### Tuning the volume per atom of Cd5Sn (R32) by biaxial strain in the (0001) plane

A series of PBEsol calculations in Quantum ESPRESSO was undertaken to establish the biaxial strain in the (0001) plane at which the volume per atom of Cd5Sn (R32) lies within 0.1 Å³ of 21.7 Å³. The runs are restricted to -1, 0, +1 and +2 %, and no other settings are available.

The initial run was made at 0 % and produced 21.9 Å³. Because stretching a crystal usually gives it more volume, a value that is too high indicates which side of the range to pursue. The run at -1 % was chosen on that basis and yields 21.6 Å³. The search is therefore complete, having required two runs in total. Between the runs, an interpolation places the exact value of 21.7 Å³ at about -0.67 %.